The density of LiAl (Fd-3m) depends on the pressure. Target: 2.06 g/cm³, tolerance 0.02 g/cm³. Each run is an r2SCAN calculation in the unnamed plane-wave code. Results can be obtained only for 0, 5, 10, 15 and 20 GPa.

We begin at 0 GPa and get 1.77 g/cm³. Current result: too low. From physics, pressure raises the density. So the search moves to 10 GPa. Result: 2.05 g/cm³. That meets the target of 2.06 g/cm³ within the tolerance. No further runs are needed.